## Searching crystals of space group P2_1/m that contain nitrogen for a wanted formation energy

Among 11 crystals of space group P2_1/m that contain nitrogen, we looked for one with a formation energy of -1.8747 eV/atom, within 0.0700 eV/atom. The formation energy was calculated with PET-OMat-S in UPET, candidate by candidate. We started from earlier results. The table gives the mean nearest-neighbour distance for each candidate.

```
candidate  mean nearest-neighbour distance (Å)
Sc3GaN4                                  2.203
Ge3P2N2                                  2.009
YSc2N3                                   2.270
ZrHfNbN3                                 2.219
Sc2AlN3                                  2.150
Sc2InN3                                  2.250
GeSn2N4                                  1.940
Ge2SiN4                                  1.788
Sn3P2N2                                  2.206
Hf2GeN4                                  1.955
Ta4CN                                    2.185
```

For crystals of space group P2_1/m that contain nitrogen, earlier data linked mean nearest-neighbour distance and formation energy. A larger mean nearest-neighbour distance mostly came with a lower formation energy. That guided which candidate we tried.

The first candidate was Sc2InN3. Its formation energy came out as -1.2006 eV/atom. The result was above the target. We chose YSc2N3, whose mean nearest-neighbour distance was larger at 2.270 Å. It gave -1.8642 eV/atom. The crystal matched the target. We stopped here.